**Locating the biaxial strain in the (010) plane at which HfSi2SnO8 (P2) attains a given band gap**

At what biaxial strain in the (010) plane does the band gap of HfSi2SnO8 (P2) reach 3.301 eV, within 0.010 eV? We answer this with PBE calculations in VASP. Runs are limited to -1, 0, +1 and +2 %, and no intermediate settings are available.

A first calculation is made at −1 % and gives 3.343 eV.

A value that is too high at the outermost setting leaves only one direction for the search. The next run therefore used 0 %, and the value obtained was 3.298 eV. This agrees with the target of 3.301 eV within the tolerance, and the search ends after two runs.